## Finding the pressure that gives CuPt (R-3m) a chosen lattice parameter a

At which pressure does the lattice parameter a of CuPt (R-3m) reach 2.660 Å, within 0.002 Å? We answer this with PBEsol calculations in VASP. The setting must come from the list 0, 3, 6, 9 and 12 GPa, as these are the only values at which a run is possible.

The first run, at 0 GPa, gives 2.696 Å. So far the value is too high. Given that pressure usually shortens the lattice parameters, the search turns to 3 GPa, where the calculation yields 2.685 Å.

Drawing a straight line through the last two results, we expect the target at about 9.8 GPa. The nearest setting we can use is 9 GPa, which yields 2.666 Å. A straight line through the two latest runs meets the target near 10.9 GPa. The closest setting on offer is 12 GPa. It returns 2.657 Å. Between the neighbouring settings 9 GPa and 12 GPa the result passes the target of 2.660 Å, but neither of them lands within the tolerance. The nearest result belongs to 12 GPa and equals 2.657 Å. A straight line through both results meets the target at roughly 11.0 GPa.